The task: among 9 crystals with the spinel structure that contain sulfur, find one with a maximum atomic spin moment of 2.70 μB, within 0.03 μB. Each candidate is calculated in turn with PBE in GPAW 26.7.0.

Each candidate has a known volume per atom. These values come from earlier calculations and are listed below.

| candidate | volume per atom (Å³) |
|---|---|
| Cr2CuS4 | 17.1 |
| LiMn2S4 | 17.2 |
| Cr2CdS4 | 19.5 |
| MnCr2S4 | 18.5 |
| ZnCr2S4 | 18.0 |
| Cr2HgS4 | 19.7 |
| In2FeS4 | 21.7 |
| Sc2FeS4 | 20.6 |
| Mn2ZnS4 | 16.8 |

Among crystals with the spinel structure that contain sulfur, a larger volume per atom mostly goes with a larger maximum atomic spin moment. Earlier results show this. We use it to pick the next candidate.

The search begins with Cr2HgS4. It gives 2.74 μB.

The value is above the target. Next is Cr2CdS4, with a smaller volume per atom of 19.5 Å³. It gives 2.75 μB.

The result for Cr2CdS4 moved away from the target. The rule of thumb failed here. Volume per atom is not all that counts. The search goes on. With the result above the target, the search moved to ZnCr2S4, whose volume per atom is smaller at 18.0 Å³, and obtained 2.72 μB.

The result matches 2.70 μB within the tolerance. The search among the crystals stops here.